The aim is to find the biaxial strain in the (010) plane at which Ba2ScNbO6 (Pmm2) reaches an effective hole mass of 1.756 mₑ, to within 0.009 mₑ. We use rev-vdW-DF2 calculations, run in CP2K. All calculations start from structures relaxed with PBEsol. Calculations are only available at the following settings: -1.2, 0, +1.2 and +2.4 %.

We start at 0 %, which gives 1.695 mₑ.

This is below the target, and one point is not enough to show which way to move. A second run at +2.4 % gives 1.821 mₑ.

The linear estimate from the last two runs is about +1.2 %. The nearest setting we can use is +1.2 %, and it gives 1.754 mₑ.

This meets the target of 1.756 mₑ within the tolerance, so no further runs are needed.